Which pressure gives ZnCdSe2 (P-4m2) the band gap we want

What pressure puts the band gap of ZnCdSe2 (P-4m2) at 1.392 eV? Within 0.010 eV is good enough. We try settings one by one with MS2 in GPAW. The structures weren't relaxed with the same method. That was done beforehand with PBEsol. We can't pick any setting we like. We can run at 0, 2, 4 and 6 GPa, and only there.

Let's begin at 0 GPa. We get 1.181 eV.

The first run used the extreme setting. Its value came out too low. That leaves one direction. We try 2 GPa and get 1.260 eV.

Draw a straight line through the last two runs. It hits the target at about 5.3 GPa. The nearest setting we can use is 6 GPa. There we get 1.391 eV.

That is close enough to 1.392 eV. The search is done after three runs.